We look for the biaxial strain in its plane at which the band gap of SbP (single layer) reaches 0.225 eV, within 0.009 eV, and answer this with revPBE+SOC calculations in GPAW. We relax the crystal structures with PBE before these calculations. At present the workflow accepts just the settings 0, +1.5, +3 and +4.5 %.

The first run, at 0 %, gives 0.411 eV. At the outermost setting the first run gives a value that is too high. The remaining candidates all lie on one side, and the next run, with +3 %, gives 0.293 eV.

Drawing a straight line through the last two results, we expect the target at about +4.7 %. The closest setting we can use is +4.5 %, which gives 0.231 eV. The value is close enough to 0.225 eV, so no further runs follow.